To find the biaxial strain in the (001) plane at which the volume per atom of Pt2SiGe (Pmn2_1) comes to 16.222 Å³ (within 0.050 Å³), I did a series of PET-MAD-S 1.6 calculations with UPET. Keep in mind that the calculations can only be done at -3, -1.5, 0, +1.5 and +3 %.

At 0 %, the first result was 15.788 Å³. With the current value too low, and given that stretching a crystal usually gives it more volume, the sensible next step was +3 %. It produced 16.251 Å³. With that, the target of 16.222 Å³ is met within the tolerance, and the search is done.